At which share of Pb replaced by Sn does the lattice parameter c of PbO (P4/nmm) reach 4.765 Å, within 0.010 Å? We answer this with PBE+D3(BJ) calculations in the unnamed plane-wave code. Runs are possible only at 0, 25, 50, 75 and 100 %, so the answer is limited to these settings.

The search begins at 75 %, which gives 4.838 Å. This is too high, and one run does not show which way to go. A second run at 100 % gives 4.759 Å. With this, the target is met and the search is complete. Between the calculated points, 4.765 Å itself would fall at roughly 98.1 %.